I looked for the pressure at which HgCdTe2 (P-4m2) has a maximum zone-centre phonon frequency without LO shift of 160.3 cm⁻¹, allowing 1.0 cm⁻¹ either way, using PBEsol in GPAW. As it stands, we can compute results at 0, 1, 2, 3 and 4 GPa and at no other settings.

The starting point was 4 GPa, where the result was 172.2 cm⁻¹.

With the extreme setting of the first run giving too high a result, every remaining candidate lay on a single side of it. Of these, 2 GPa was tried next, and the calculation returned 160.9 cm⁻¹.

As this is within the tolerance, no further runs were needed. The search took two runs in total.